Using PET-OMAD-S in UPET, I vary the pressure until the mean nearest-neighbour distance of Ta (bcc) is 2.824 Å to within 0.004 Å. Runs are possible at 0, 4, 8, 12 and 16 GPa and at no other setting.

I started at 0 GPa and got 2.842 Å. Result is too high. From physics, pressure usually brings the atoms closer together. Next I ran 8 GPa, and it gave 2.802 Å. A straight line through the last two runs reaches the target at about 3.6 GPa. The nearest setting available is 4 GPa, which gives 2.821 Å. This is within tolerance, so the search ends after three runs.